Selecting among crystals of space group P6_3/mmc by mean nearest-neighbour distance

The goal is a mean nearest-neighbour distance of 2.759 Å, within 0.030 Å, and the candidates are 9 crystals of space group P6_3/mmc. Calculations with PET-OMAD-S in UPET are done for one candidate at a time. The following table gives the mean atomic mass of every candidate. These values are known beforehand.

```
candidate  mean atomic mass (u)
Ti3Al3C5                  25.87
ScAgO2                    46.21
In2Pt3                   162.98
ZrBeSi                    42.77
MgScGe                    47.30
Ta2PC                    101.22
Ti3Pb                     87.70
YAlO3                     32.78
BaRuO3                    57.28
```

In earlier results for crystals of space group P6_3/mmc, the mean atomic mass and the mean nearest-neighbour distance mostly rise together, so that a higher mean atomic mass tends to mean a larger mean nearest-neighbour distance. The candidates are picked with this in mind. The first candidate is ScAgO2, and its mean nearest-neighbour distance comes out at 2.067 Å. That is too low. A candidate with a higher mean atomic mass is needed, so Ta2PC (101.22 u) comes next and gives 2.293 Å. This is too low, so the next candidate has a higher mean atomic mass: In2Pt3, whose mean atomic mass is 162.98 u. It gives 2.745 Å. That value is close enough to 2.759 Å, so this crystal is the one sought, found after three runs.